This section seeks the biaxial strain in the (0001) plane that brings the strain normal to the plane of HfNb3WC5 (R3m) to -0.865 %, within 0.090 %. The calculations are done with MACE-MPA-0 in MACE 0.3.16. Within this work, runs are possible at -1, -0.5, +0.5 and +1 % and at no other settings.

A first run is made at +0.5 % and gives -0.454 %. It is known that a crystal that is stretched in a plane usually gets thinner across it. With the present value too high, the next run therefore uses +1 %, which yields -0.895 %. This is within the tolerance, so the search ends here. By interpolation between the runs, the exact value of -0.865 % corresponds to about +0.966 %.